The task is to find the pressure that brings the volume per atom of Ge5Sn3 (Pm) to 26.338 Å³, within 0.040 Å³. Each run uses GFN1-xTB in tblite. Only the settings 0, 0.5, 1 and 2 GPa are available for this search.

A first run at 0 GPa returns 27.163 Å³. So far the result is too high, and pressure lowers the volume per atom. The next run therefore uses 1 GPa and yields 26.755 Å³. A straight line through the last two runs reaches the target at about 2.02 GPa. The nearest available setting is 2 GPa, and it gives 26.319 Å³. This result is close enough to 26.338 Å³, and the search ends after three runs.